Cadmium-doped crystals that contain oxygen with a prescribed change in volume per atom

Which of 15 cadmium-doped crystals that contain oxygen reaches a change in volume per atom of -0.648 %, within 0.100 %? Each candidate is calculated in turn with PET-OMAD-S in UPET 0.3.1.

The following table gives, for each candidate, the distance to the site's neighbours obtained in earlier calculations.

```
candidate     crystal structure                                                               defect  mean distance to neighbours (Å)
LiAlO2                   Pna2_1                                           Cd-doped, cell of 32 atoms                            2.213
AlCuSn2O6                    R3                                           Cd-doped, cell of 40 atoms                            2.251
LiAg2AsO4                 I-42m                                           Cd-doped, cell of 32 atoms                            2.258
Na3CuO2                    Ibam                                           Cd-doped, cell of 24 atoms                            2.313
Cu2S3O12                    R-3                                           Cd-doped, cell of 34 atoms                            2.259
RuBiO3                      R3c                                           Cd-doped, cell of 30 atoms                            2.457
AlCuO2                     R-3m                                           Cd-doped, cell of 28 atoms                            2.072
Mg4SiSnO8                 F-43m                                           Cd-doped, cell of 28 atoms                            2.241
LiInO                    P4/mmm  Cd-doped, −1.5% biaxial strain in the (001) plane, cell of 24 atoms                            2.304
CaSc2O4                    Cmcm                                           Cd-doped, cell of 42 atoms                            2.385
Na2CaOF2                 P4/mmm                                           Cd-doped, cell of 24 atoms                            2.259
ZnGeO3                      R3c                                           Cd-doped, cell of 40 atoms                            2.110
La2Zn2SbAsO2               P4mm                                           Cd-doped, cell of 32 atoms                            2.872
NaPd3O4                   Pm-3n                                           Cd-doped, cell of 32 atoms                            2.409
Mg3Zn2O5                 I4/mmm                                           Cd-doped, cell of 50 atoms                            2.251
```

Among cadmium-doped crystals that contain oxygen, a larger distance to the site's neighbours has mostly come with a smaller change in volume per atom in earlier results, which guides the selection. First, Cd-doped Na2CaOF2 is calculated, giving 1.285 %. Since the result lies above the target, the next candidate should have a larger distance to the site's neighbours. The choice is Cd-doped RuBiO3 (2.457 Å), giving -0.690 %. This crystal is therefore the one sought, found after two runs.